Tuning the lattice parameter a of Zn3CdSeS3 (R3m) by share of Zn replaced by Mg

At which share of Zn replaced by Mg does the lattice parameter a of Zn3CdSeS3 (R3m) reach 7.86 Å, within 0.02 Å? Calculations with PET-OMAD-S in UPET 0.3.1 answer this. The data set covers 0, 33.3, 66.7 and 100 % and no other settings.

At 66.7 %, the first run gives 8.05 Å. Too high. A single run gives no direction, so we try 0 %. The result is 7.85 Å. This is within the tolerance. The search ends here.